## Selecting a crystal with a target volume per atom from crystals of four elements

We searched 12 crystals of four elements for a crystal whose volume per atom equals 10.9 Å³ to within 0.7 Å³, calculating one candidate at a time with PBEsol in VASP 6.6.1.

Known values of the mean atomic mass for all candidates were as follows.

| candidate | structure | mean atomic mass (u) |
|---|---|---|
| Cs2Ge2I3Cl3 | P-4m2 | 90 |
| Li2ZrSiO5 | P4/nmm | 24 |
| SrLaCu4Si4 | Cmmm | 59 |
| AlGaCu2Se4 | P222_1 | 67 |
| La2CoP2Se | P-6m2 | 80 |
| BaSrCr2O6 | Fm-3m | 42 |
| YSc2In2N5 | C2/c | 48 |
| Pd3Pt2Ge2Sn3 | P3m1 | 121 |
| Li2ScInO4 | P-3m1 | 30 |
| Y2Al3GaN6 | Cm | 34 |
| Sc2AlGa2N5 | R3m | 33 |
| Ga2InCuO4 | P-6m2 | 48 |

Among crystals of four elements, earlier results showed that the volume per atom was mostly larger where the mean atomic mass was higher, and candidates were chosen accordingly. A first calculation for Y2Al3GaN6 yielded a volume per atom of 12.7 Å³. The value was above the target. A crystal with a lower mean atomic mass, Li2ScInO4 at 30 u, was calculated next and yielded 12.9 Å³. With Li2ScInO4, the value departed from the target, contrary to the guide. Since the mean atomic mass was evidently not the only influence, more candidates were tried. As the last result was too high, the search moved to a lower mean atomic mass and took Li2ZrSiO5 (24 u), giving 10.9 Å³. The search was concluded with Li2ZrSiO5, which yielded 10.9 Å³ after three runs.